The target was an elastic constant C33 of 290.48 GPa, within 10.00 GPa, and the candidates were 11 crystals that contain palladium. I calculated them one at a time with PET-OMat-S in UPET. I started from the mean nearest-neighbour distance values that earlier calculations had produced for the candidates:

```
candidate      structure  mean nearest-neighbour distance (Å)
Co3Pd              P-6m2                                 2.49
Co2Ni2Pd            R-3m                                 2.48
Ag2PdSn             P3m1                                 2.80
YAl3NiPd        P6_3/mmc                                 2.65
Pd2SiGe           P4/mmm                                 2.65
CaZrPd6B            P4mm                                 2.50
Co3PdSi3Ge            R3                                 2.36
PdRuGe      half-Heusler                                 2.51
La2ZnPd           P4/mmm                                 3.21
LiY3Cd2Pd2          R-3m                                 2.89
Co2Ni2PdPt          P3m1                                 2.51
```

Among crystals that contain palladium, earlier results showed mean nearest-neighbour distance and elastic constant C33 mostly moving in opposite directions: a larger mean nearest-neighbour distance usually meant a lower elastic constant C33. This guided the choice.

1. My first pick was YAl3NiPd, with a result of 218.19 GPa.
2. The result fell short, so the next pick was CaZrPd6B, which has a smaller mean nearest-neighbour distance (2.50 Å). That gave 167.12 GPa.
3. The step to CaZrPd6B led away from the target, against expectation, so the mean nearest-neighbour distance did not tell the whole story. The search continued. Since the value was too low, I went for Co3PdSi3Ge, with a smaller mean nearest-neighbour distance of 2.36 Å. It came out at 297.20 GPa.

That was within the tolerance of the target, so this crystal was the one I was looking for.